### Finding the right strain along [111] under uniaxial stress for a chosen minimum direct gap in Si (diamond)

We want the strain along [111] under uniaxial stress at which Si (diamond) has a minimum direct gap of 2.28 eV, to within 0.04 eV, and we find it with PBEsol calculations in FLEUR. These calculations start from structures that had already been relaxed with another method, PBE. Results can be obtained for 0, +1, +2 and +3 % and nothing in between.

At 0 %, the first calculation comes out at 2.51 eV. The opening run sat at one end of the range of settings, and its value was too high. With only one direction left to explore, we move to +2 %, which produces 2.17 eV.

The linear estimate from the last two runs is about +1.4 %. The nearest setting to that is +1 %, and the run there gives 2.36 eV. No setting hits the target. The target of 2.28 eV lies between the results for +1 % and +2 %, two neighbouring settings, yet neither comes within the tolerance. The closest is +1 %, at 2.36 eV. A straight line between the two results would reach the target at about +1.4 %.